### A search over the pressure for a wanted minimum direct gap of SrF2 (fluorite)

At which pressure does the minimum direct gap of SrF2 (fluorite) reach 10.97 eV, within 0.04 eV? This is answered by calculations with G0W0@PBE in VASP 6.6.1. Structural relaxation was not part of these runs. It had been done before, with PBEsol. Within this protocol, a run can be made at each of 0, 5, 10, 15 and 20 GPa, and at no setting outside this list.

We begin at 0 GPa, which yields 10.35 eV.

At the outer end of the range, the first run fell short of the target. This leaves one direction open, and the protocol continues with 10 GPa. The value obtained there is 10.89 eV.

Since the last step fell short, the search continues in the same direction to 15 GPa, which gives 11.11 eV.

The search ends without a match. Between 10 GPa and 15 GPa there is no further setting, and the target of 10.97 eV lies between their results. Neither is close enough. The nearer result belongs to 10 GPa, namely 10.89 eV. Interpolating linearly, the target would be reached at about 11.8 GPa.